The task is to find the pressure at which Se2C (Pa-3) has a band gap of 1.4 eV, to within 0.1 eV. The calculations use rVV10 in the unnamed plane-wave code. The choice of settings is limited to 0, 1.5, 3 and 6 GPa.

The first run, at 0 GPa, gives 2.1 eV. The first result, taken at an end of the range, was too high. This leaves only one direction open. Running with 1.5 GPa gives 1.9 eV. Fitting a straight line to the last two results puts the target near 5.2 GPa. The run at 6 GPa, the nearest setting, gives 1.4 eV. The result lies within the tolerance, and the target of 1.4 eV is met after three runs.